Setting the mean nearest-neighbour distance of NbN (WC type) by varying the thickness of a film with (11-20) faces

The aim of this part is to find the thickness of a film with (11-20) faces at which the mean nearest-neighbour distance of NbN (WC type) reaches 2.17 Å, to within 0.01 Å, using PBEsol calculations in Quantum ESPRESSO 7.5. Only the settings 4.4, 7.3, 10.3 and 13.2 Å were available for the runs.

I started with a run at 4.4 Å, which gives 2.10 Å. A value below the target was obtained in the first run, which used a setting at one end of the range. The search is therefore continued on the one remaining side, with 7.3 Å. The result is 2.13 Å.

Because the last step was in the right direction but too small, 10.3 Å was tried next, further along, and it gives 2.15 Å. Since the last change moved the value the right way but not far enough, I went further to 13.2 Å, where the result is 2.17 Å. That is within the tolerance, so this run concluded the search.

Every run described in this section appears in the table below, ordered from first to last.

```
thickness (Å)  mean nearest-neighbour distance (Å)
4.4                                           2.10
7.3                                           2.13
10.3                                          2.15
13.2                                          2.17
```